The task was to find, among 10 crystals of space group Cm, one whose minimum optical phonon frequency was 98.09 cm⁻¹ within 2.00 cm⁻¹. Candidates were calculated one at a time with MACE-MPA-0+D3(BJ) in MACE.

Below is the mean atomic mass of each candidate, which was known before the search.

```
candidate,mean atomic mass (u)
HfTi2Pb3O9,69
Ga6SbAsP4,62
Al6SbAs2P3,44
Mo4SeS7,57
Mg2ScGa3O8,31
In6Te2Se3S,101
GaIn2Se2S,82
Al6Se5S,49
In3BiTe5Se,127
ZrTiPb2O6,65
```

In earlier results for crystals of space group Cm, the minimum optical phonon frequency was mostly lower when the mean atomic mass was higher. The candidates were chosen with this in mind.

1. The first candidate was Ga6SbAsP4, with a minimum optical phonon frequency of 67.83 cm⁻¹.
2. Too low: the next choice was Mg2ScGa3O8, whose mean atomic mass was lower at 31 u. The result was 98.61 cm⁻¹.

It met the target of 98.09 cm⁻¹, so no further crystals were examined.